**Which of the crystals of two elements has the wanted Debye temperature**

The task is to find, among 10 crystals of two elements, one whose Debye temperature equals 201.25 K within 20.00 K. Calculations with PET-MAD-S 1.6 in UPET are done one candidate at a time.

Each candidate's volume per atom is available from earlier calculations. These values appear in the table that follows.

```
candidate	structure	volume per atom (Å³)
TaRu3	Cu3Au type	14.573
AlF3	ReO3 type	11.655
ScN	rock salt	11.227
NbSi2	P6_222	14.476
PtRu9	P-6m2	13.702
PdTe2	Pa-3	25.289
LiMg	CsCl type	20.180
Al7Ag	Cmmm	15.985
Pd3Sn	Cu3Au type	16.054
GeSn	rock salt	23.933
```

Among crystals of two elements, a larger volume per atom mostly goes with a lower Debye temperature. We use this to guide the search. A first calculation, for Al7Ag, gives a Debye temperature of 432.54 K. The value is too high. A larger volume per atom is called for, so LiMg comes next (20.180 Å³). The result is 417.12 K. The result lies above the target. We therefore turn to a crystal with a larger volume per atom: GeSn, at 23.933 Å³. Its value is 227.30 K. A linear estimate from the last two results points to a volume per atom near 24.448 Å³. The closest candidate left is PdTe2, with 25.289 Å³. Its value is 161.00 K. This search closes without a result after four runs. Its guiding rule and the values found so far point to a volume per atom above 23.933 Å³ and below 25.289 Å³. No candidate left untried lies in that window. The best approach was 227.30 K, for GeSn.